This search fixes the share of Al replaced by In for which AlN (zinc blende) reaches a Young's modulus of 194.59 GPa, give or take 9.00 GPa. Calculations: optB88-vdW, SIESTA 5.4.2. The setup allows runs at 0, 25, 50, 75 and 100 % and at no other settings.

We start at 0 % and get 302.84 GPa.

At the extreme setting tried first, the value is too high, so only one direction is open. The next run takes 25 % and returns 242.21 GPa.

We fit a straight line to the last two runs, which hits the target near 45 %. The run at 50 %, closest to that, gives 190.42 GPa.

This is within the tolerance, so the search stops here.